This section searches 9 crystals that contain indium for a transverse speed of sound of 2.576 km/s, within 0.040 km/s. Each candidate is calculated in turn with PBEsol in VASP.

The table shows the mean nearest-neighbour distance for each candidate. These values were obtained in earlier calculations.

| candidate | mean nearest-neighbour distance (Å) |
|---|---|
| InPO4 (I4_1/amd) | 1.6623 |
| ScInAg2S4 (P2/m) | 2.3836 |
| Al2In2SbAs2P (Amm2) | 2.5041 |
| Ga5InAs6 (P31m) | 2.4626 |
| AlIn2Sb2As (P3m1) | 2.6382 |
| GaIn2Cu3O6 (C2/m) | 1.9009 |
| In2CdSnAs3P (Cm) | 2.5747 |
| Al3InSb4 (R3m) | 2.6844 |
| InBP2 (R3m) | 2.1182 |

Within crystals that contain indium, the transverse speed of sound is mostly lower where the mean nearest-neighbour distance is larger. This rule from earlier results directs the search. The first candidate is InBP2. Its transverse speed of sound comes out as 3.129 km/s. Too high a value calls for a larger mean nearest-neighbour distance. The next candidate is Ga5InAs6, at 2.4626 Å. The result is 2.688 km/s. The straight line through the last two results points to a mean nearest-neighbour distance of about 2.5501 Å. The next candidate is In2CdSnAs3P, at 2.5747 Å. Its value is 2.205 km/s. A linear estimate from the last two results gives a mean nearest-neighbour distance of about 2.4886 Å. The closest remaining candidate is Al2In2SbAs2P, with 2.5041 Å. Its result is 2.560 km/s. The target of 2.576 km/s is reached within the tolerance. This crystal is the answer, found after four runs.